### Adjusting the strain along [111] under uniaxial stress until PbTe (rock salt) has the wanted band gap

At what strain along [111] under uniaxial stress does PbTe (rock salt) reach a band gap of 0.466 eV, to within 0.020 eV? I run PBEsol calculations in CP2K to answer that. I can run the calculations at 0, +1.2, +2.4 and +3.6 % and at no other settings.

At 0 %, the first run comes out at 0.560 eV.

The first run was made at an extreme of the available settings, and the value obtained was too high. Only the settings on one side therefore remain, and +2.4 % is taken next. It gives 0.358 eV.

Drawing a straight line through the last two results, I expect the target near +1.1 %. I run the nearest available setting, +1.2 %, and get 0.463 eV.

That result is close enough to 0.466 eV, and the search ends after three runs.